**A wanted minimum direct gap among crystals that contain tin**

Among 13 crystals that contain tin, which one comes to a minimum direct gap of 1.35 eV, within 0.10 eV? To find out, PBE calculations are run in GPAW 26.7.0, one crystal at a time. These values rest on structures relaxed earlier with PBEsol. Each candidate's mean atomic mass is known beforehand:

```
candidate      structure  mean atomic mass (u)
CdSnO3               R3c                    56
ZrSn3S8             R-3m                    59
GeSn3O8              R-3                    46
KSn2BiO6            Amm2                    58
SiGeSn2O8           P2/m                    39
SnSeO4              Pnma                    44
ScAuSn      half-Heusler                   120
CaTi2SnO6           Pmm2                    35
SnSO4               Pnma                    36
Zn2SiSnO6             R3                    37
Si2GeSnO8             P1                    31
SiSn3O8             C2/m                    43
Cs2GeSnCl6          P4/m                    67
```

In previous results for crystals that contain tin, the minimum direct gap is mostly smaller when the mean atomic mass is higher. That trend guides which candidate to try.

First calculated: SnSO4, giving 4.05 eV. Too high, so a higher mean atomic mass is wanted next. ScAuSn, with 120 u, gives 1.38 eV. The result is within the tolerance. This is the crystal we were searching for.